A value of the strain along [111] under uniaxial stress is sought for which InAs (zinc blende) has a density of 5.598 g/cm³, within 0.004 g/cm³. The density is calculated with PBEsol using VASP. No settings other than -1.5, -0.75, 0, +0.75 and +1.5 % are available for runs.

A first calculation is made at 0 %, with the result 5.575 g/cm³. A value that is too low has been obtained up to this point. Given that stretching a crystal usually lowers its density, the next run is made at -0.75 %. The result is 5.596 g/cm³. The tolerance is met, and no further runs are needed. In all, two runs were made.